### Finding a crystal with a wanted elastic constant C12 among crystals of the Cu3Au type

The aim is to find, among 14 crystals of the Cu3Au type, a crystal whose elastic constant C12 is 105 GPa within 5 GPa. Each candidate is calculated in turn with SevenNet-0 in SevenNet 0.13.0. Earlier calculations supply the mean nearest-neighbour distance for all candidates, which are listed here.

| candidate | mean nearest-neighbour distance (Å) |
|---|---|
| FeCo3 | 2.5112 |
| TiNi3 | 2.5505 |
| InPt3 | 2.8662 |
| Ni3Sn | 2.6358 |
| TaHg3 | 3.0863 |
| NiAu3 | 2.8493 |
| Li3Cu | 2.7796 |
| Ni3Cu | 2.4954 |
| GaFe3 | 2.5866 |
| VZn3 | 2.7107 |
| Fe3Pt | 2.6445 |
| NbZn3 | 2.7912 |
| ThSn3 | 3.3655 |
| Fe3Sn | 2.6965 |

For crystals of the Cu3Au type, earlier results show that the elastic constant C12 is mostly lower when the mean nearest-neighbour distance is larger, so the next candidate is chosen with that in mind. First up is InPt3, with a result of 176 GPa. That is too high, so a crystal with a larger mean nearest-neighbour distance comes next: ThSn3, with 3.3655 Å. It gives 58 GPa. A linear estimate puts the target near a mean nearest-neighbour distance of 3.1666 Å, so TaHg3, the nearest remaining at 3.0863 Å, comes next. The result is 109 GPa. Its result matches the target of 105 GPa within the tolerance, and the search stops after three runs.